Here the task is to tune the share of Ga replaced by Al until the density of Ga3InO6 (Cm) is 4.4 g/cm³, within 0.1 g/cm³. The runs are done with SevenNet-0 in SevenNet. You can only run the calculation at the following settings: 0, 33.3, 66.7 and 100 %.

Our first run is at 66.7 %. The result is 4.9 g/cm³. The result is too high, but a single run cannot tell us which way to move. A second run at 33.3 % gives 5.5 g/cm³. Drawing a straight line through the last two results, we expect the target at about 95 %. We run at the closest available setting, 100 %, and get 4.5 g/cm³. We are within the tolerance now, so the search stops here after three runs.